This part of the data set looks for a crystal among 12 crystals that contain aluminium whose effective hole mass is 1.37 mₑ, to within 0.05 mₑ. Candidates are calculated one after the other with PBE in GPAW. The following table lists the candidates together with their minimum direct gap, which earlier calculations had already provided.

\begin{tabular}{lrr}
\hline
candidate & structure & minimum direct gap (eV) \\
\hline
AlIn2AsP2 & I-4m2 & 0.74 \\
AlAsO3 & R3m & 4.52 \\
ZnAl4CdO8 & F-43m & 3.10 \\
Al2GaSb3 & Imm2 & 0.71 \\
Al3Sb2As & I-4m2 & 0.91 \\
AlB3P2N2 & P3m1 & 0.69 \\
Al3GaS6 & R3 & 2.03 \\
Ba2Al4AsP3 & P2\_1 & 1.12 \\
Al3InSb4 & Amm2 & 0.74 \\
Al3InO6 & R3 & 3.60 \\
AlIn4AsP4 & Cm & 0.60 \\
SrTiAl2O6 & R32 & 1.95 \\
\hline
\end{tabular}

For crystals that contain aluminium, earlier results show that the minimum direct gap and the effective hole mass mostly rise together, with a larger minimum direct gap usually meaning a larger effective hole mass. This pattern guided which candidates were tried.

1. The search starts with Al3InO6, whose effective hole mass comes out at 2.17 mₑ.
2. The result is too high. A crystal with a smaller minimum direct gap is chosen next, namely SrTiAl2O6, with 1.95 eV, and the calculation gives 1.35 mₑ.

With 1.35 mₑ, SrTiAl2O6 meets the target of 1.37 mₑ after two runs.